Searching crystals that contain phosphorus for a chosen elastic constant C33

The question was which of 11 crystals that contain phosphorus reaches an elastic constant C33 of 169 GPa within 10 GPa, and we answered it by calculating one candidate at a time with PET-OMat-S in UPET. The table below lists the volume per atom of each candidate, as known from earlier calculations.

```
candidate	volume per atom (Å³)
LaEuVPO8 (I-4m2)	14.60
Ba3CaP2O (P4/mmm)	34.78
Li2TaPO6 (P4/m)	9.69
AlP (wurtzite)	20.89
NbSiP (P4/nmm)	15.34
Al3As8P3 (P-6)	26.17
Cs2HfPCl (P-6m2)	39.93
Mn3Pd3AsP2 (P-6)	14.71
Cs4PBr (R-3m)	54.44
Al3GaB2P6 (P31m)	17.52
Ta2NbP3 (P-6)	18.05
```

The choice is guided by earlier results for crystals that contain phosphorus, in which a larger volume per atom mostly came with a lower elastic constant C33. A first calculation for LaEuVPO8 yields an elastic constant C33 of 263 GPa. The result exceeds the target, so the next choice was Al3As8P3, with its larger volume per atom of 26.17 Å³. It gives 55 GPa. The last two results, taken on a straight line, call for a volume per atom near 19.83 Å³, and the best match remaining, AlP with 20.89 Å³, gives 172 GPa. With this the target of 169 GPa is met within the tolerance, and this crystal is the answer.